For MgZn2CdS4 (I-42m), we look for the biaxial strain in the (001) plane at which the minimum direct gap comes to 2.36 eV, within 0.01 eV. Each run is a calculation with SCAN+rVV10 in VASP. The crystal structures were relaxed beforehand with HSE06, a different method from the one used for these values. Calculations are available only at the following settings: 0, +0.75, +1.5 and +2.25 %.

The first run, at +1.5 %, gives 2.41 eV. This is too high, and a single run does not show which way to go. So a second run is made at +2.25 %. It gives 2.36 eV. With this, the target of 2.36 eV is met within the tolerance, and the search is complete.